# Searching crystals that contain aluminium for a target density

Which of 9 crystals that contain aluminium has a density of 4.040 g/cm³, within 0.080 g/cm³? We calculate density for one candidate at a time, at the PBE level with the unnamed plane-wave code.

Known values of mean atomic mass for all candidates are given in the following table.

```json
[
  {"candidate": "AlN", "structure": "Cm", "mean atomic mass (u)": 20},
  {"candidate": "Al2H3", "structure": "P-3m1", "mean atomic mass (u)": 11},
  {"candidate": "Al5Cu3", "structure": "P4/mmm", "mean atomic mass (u)": 41},
  {"candidate": "AlIr", "structure": "rock salt", "mean atomic mass (u)": 110},
  {"candidate": "Al2Cu", "structure": "antifluorite", "mean atomic mass (u)": 39},
  {"candidate": "Al2Cu", "structure": "P4_2/nmc", "mean atomic mass (u)": 39},
  {"candidate": "Al7Cu", "structure": "Fm-3m", "mean atomic mass (u)": 32},
  {"candidate": "ScAl3", "structure": "P6/mmm", "mean atomic mass (u)": 31},
  {"candidate": "Al3NiSn", "structure": "P4/mmm", "mean atomic mass (u)": 52}
]
```

Within crystals that contain aluminium, previous results link a higher mean atomic mass mostly to a higher density. The next candidate is chosen with this in mind.

The first candidate, Al7Cu, gives a density of 3.325 g/cm³. Since the value is too low, Al2Cu (antifluorite) is tried next, having a higher mean atomic mass of 39 u. It yields 4.032 g/cm³. The result matches the target of 4.040 g/cm³, so this crystal is the one sought.